Finding the biaxial strain in the (100) plane at which Sr2TaInO6 (C2/m) reaches a target minimum direct gap

Which biaxial strain in the (100) plane gives Sr2TaInO6 (C2/m) a minimum direct gap of 3.765 eV, allowing 0.020 eV? The answer comes from calculations with PBE, run in VASP 6.6.1. Runs can only be done at 0, +1, +2 and +3 %. Nothing in between is available.

A first run at +1 % gives a value of 3.670 eV. With the value too low and no trend from one run, the next calculation at +3 % gives 3.455 eV.

The linear estimate from the last two runs puts the target near +0.1 %. We run at 0 %, the closest setting, and obtain 3.768 eV. This meets the tolerance, which ends the search after three runs.